The task is to find the share of Hf replaced by Ti at which La2Hf2O7 (Fd-3m) has a density of 6.39 g/cm³, within 0.10 g/cm³. For this, calculations are made with PBEsol in VASP. The choice of settings is limited, since a run can be set up only at 0, 25, 50, 75 and 100 %.

To begin with, a calculation is made at 25 %. It gives 7.58 g/cm³. The result is too high, but with only one run it is not known which way the setting should be changed. A second run is therefore made at 0 %, and 8.13 g/cm³ is obtained.

From the last two runs, a straight line gives about 79 % for the target. The closest available setting, 75 %, is chosen, and 6.42 g/cm³ is found. This is within the tolerance, so the search is complete.